**What biaxial strain in the (001) plane gives SiS2 (I-42d) the volume per atom we are after**

You wanted to know what biaxial strain in the (001) plane brings the volume per atom of SiS2 (I-42d) to 21.346 Å³, give or take 0.040 Å³. I ran PBEsol calculations in GPAW 26.7.0 to find out. I should mention that I'm limited to -4.5, -3, -1.5 and 0 %, and runs at any other setting aren't possible.

Starting at −3 %, I obtained 21.081 Å³.

So far the value had come out too low. As stretching a crystal usually gives it more volume, the sensible next step was 0 %, and that run gave 21.656 Å³.

A linear estimate from the last two points puts the target at roughly −1.6 %, so the next run was at −1.5 %, the closest available setting, giving 21.370 Å³.

This meets the target of 21.346 Å³. The answer is therefore −1.5 %, with 21.370 Å³, found in three runs.